For Mg2HgTe2Se (I-4m2), a volume per atom of 32.292 Å³ is targeted, with a tolerance of 0.030 Å³. The biaxial strain in the (001) plane is varied, and each setting is calculated with PET-MAD-S 1.6 in UPET. The available runs cover the settings 0, +1.2, +2.4 and +3.6 %. No other setting can be run.

Starting at 0 %, the calculation returns 31.714 Å³. The value obtained so far was too low. It is known that stretching a crystal usually gives it more volume. The next run therefore used +2.4 %, on the side this points to. It gave 32.105 Å³. Drawing a straight line through the last two points places the target near +3.5 %. At +3.6 %, the nearest setting, the result is 32.271 Å³. This result lies within the tolerance, so the search ends here.